The task is to find, among 14 crystals of two elements, one with a product of resistivity and mean free path of 7.0 ×10⁻¹⁶ Ω m², within 0.3 ×10⁻¹⁶ Ω m². Candidates are calculated one after another with PBEsol in VASP.

The table below gives the volume per atom for each candidate, taken from earlier calculations.

| candidate | structure | volume per atom (Å³) |
|---|---|---|
| CoPd | WC type | 12.75 |
| GaPb | NiAs type | 25.94 |
| KSn | Cmcm | 39.72 |
| ScCu | CsCl type | 16.60 |
| Rh3Ru | Cu3Au type | 13.45 |
| PdIr | Pmmn | 14.25 |
| AgPt2 | I4/mmm | 15.48 |
| AlIn3 | I4/mmm | 23.52 |
| Ti2Ni | antifluorite | 15.97 |
| CoIr | P-3m1 | 12.50 |
| Nb3Mo | Fm-3m | 16.80 |
| SrGe4 | I4/mmm | 22.25 |
| Ga2Au | antifluorite | 18.77 |
| RhBi | NiAs type | 20.64 |

The choice is guided by earlier results for crystals of two elements, in which a larger volume per atom mostly goes with a larger product of resistivity and mean free path.

1. We start with Rh3Ru, which gives 3.9 ×10⁻¹⁶ Ω m².
2. The result is too low. Going to a larger volume per atom leads us to Ti2Ni (volume per atom 15.97 Å³), with a result of 7.1 ×10⁻¹⁶ Ω m².

This matches the target of 7.0 ×10⁻¹⁶ Ω m² within the tolerance, so this crystal is the one we were looking for, found after two runs.